I look for the biaxial strain in the (0001) plane that gives Cr2PdRuP4 (P-3m1) a volume per atom of 13.002 Å³, within 0.030 Å³. Method: MACE-MPA-0, run in MACE 0.3.16. My choice is limited to -2.4, -1.2, 0, +1.2 and +2.4 %.

At -2.4 % the result is 12.896 Å³.

So far the result is too low. I know that stretching a crystal usually gives it more volume. That points to -1.2 %, and there I got 13.018 Å³.

This is close enough to 13.002 Å³. The search ends after two runs.